# SiO2 (P3_221): choice of pressure for a target lattice parameter a

For SiO2 (P3_221), the pressure is varied until the lattice parameter a comes within 0.01 Å of 4.81 Å. All runs use non-SCC DFTB in DFTB+. The settings that can be computed are 0, 1.5, 3 and 6 GPa.

First run: 4.90 Å at 0 GPa. A value that is too high calls for a change of setting. It is known that pressure usually shortens the lattice parameters. This points to 1.5 GPa. With 1.5 GPa, the value is 4.82 Å. The result meets the target within the tolerance. No further runs are needed.